It was to be found at which pressure the band gap of Al2B2AsN3 (Pmm2) comes to 0.933 eV, within 0.050 eV. For this, calculations were run with HSE06@PBE in GPAW. The calculations were done on structures that had previously been relaxed with rVV10. Runs can only be carried out at the following settings: 0, 2, 4, 6 and 8 GPa.

A value of 1.921 eV was obtained from the first run, at 0 GPa. Since the first run already used an extreme setting and its value came out too high, the search could only continue in one direction. The next run was made at 4 GPa, which gave 1.361 eV. The last step went the right way but not far enough, so 8 GPa, further on, was run next. It gave 0.911 eV. The tolerance is met by this value, so the search was concluded. Exactly 0.933 eV would be obtained at about 7.80 GPa, as estimated by interpolation between the runs.

A complete list of the runs is given below, in chronological order.

| pressure (GPa) | band gap (eV) |
|---|---|
| 0 | 1.921 |
| 4 | 1.361 |
| 8 | 0.911 |